The task is to find the strain along [100] under uniaxial stress that brings the density of CaGaPt (Pnma) to 8.56 g/cm³ within 0.01 g/cm³. To this end, calculations were performed with r2SCAN in the unnamed plane-wave code. Only the settings -2, -1, 0, +1 and +2 % are open to calculation in the present work.

The initial run was made at 0 % and produced 8.52 g/cm³. Because stretching a crystal usually lowers its density, a value that is too low indicates which side of the range to pursue. The run at -2 % was chosen on that basis and yields 8.59 g/cm³.

A straight line through the last two runs reaches the target at about -1.1 %. The nearest available setting is -1 %, which gave 8.56 g/cm³. The tolerance is met, and the search is accordingly closed.